This section looks at the band gap of LiAlS2 (P3m1). We look for the biaxial strain in the (0001) plane where it equals 1.603 eV, within 0.020 eV. All runs use WC in GPAW. Only the following settings are possible for the runs: -3, -1.5, 0, +1.5 and +3 %.

We begin with a run at -1.5 %. It gives 1.527 eV. This is too low. One run does not show which way to go. So we make a second run at 0 %. It gives 1.433 eV. We draw a straight line through the last two results. It meets the target at about -2.7 %. So we run at -3 %, the closest available setting, and get 1.607 eV. That is close enough to the target of 1.603 eV. The search stops here.